## Target effective hole mass within a set of crystals that contain cadmium

Using LDA in SIESTA, we calculate the effective hole mass of 9 crystals that contain cadmium one by one until one reaches 0.180 mₑ within 0.020 mₑ.

Earlier calculations give the following band gap for the candidates:

```
candidate       structure  band gap (eV)
Cd2PbTe2Se           Imm2           0.97
CdZnS2             P6_3mc           1.44
CdPbS2               R-3m           0.60
Cd5Te4Se              I-4           0.63
Cd6SeS5              P3m1           0.79
Mg2ZnCd3Te2Se4         Cm           0.92
CdTe             wurtzite           0.74
ZnAl3GaCdO8           R3m           3.04
ZnCdSe2             P-4m2           0.83
```

Among crystals that contain cadmium, a larger band gap has mostly gone with a larger effective hole mass in earlier results, and the choice follows this.

1. The first calculation, for Mg2ZnCd3Te2Se4, gives 0.291 mₑ.
2. This is too high, so next is a crystal with a smaller band gap: Cd5Te4Se, with 0.63 eV. It gives 0.129 mₑ.
3. A linear estimate from the last two results places the target near a band gap of 0.72 eV. The closest remaining candidate is CdTe, at 0.74 eV, which gives 0.163 mₑ.

This is the crystal that was looked for, and the search ends.